LDA calculations with SIESTA locate the pressure giving Cu6RhIr (P-6m2) a lattice parameter a of 5.029 Å (tolerance 0.004 Å). Calculations are available only at 0, 4, 8 and 12 GPa.

A first calculation at 0 GPa yields 5.108 Å. The current value is too high, and pressure usually shortens the lattice parameters. The search therefore moves to 4 GPa, with 5.081 Å. Linear estimation puts the target at about 11.7 GPa. The nearest setting available is 12 GPa, giving 5.031 Å. This is within tolerance, and the search ends.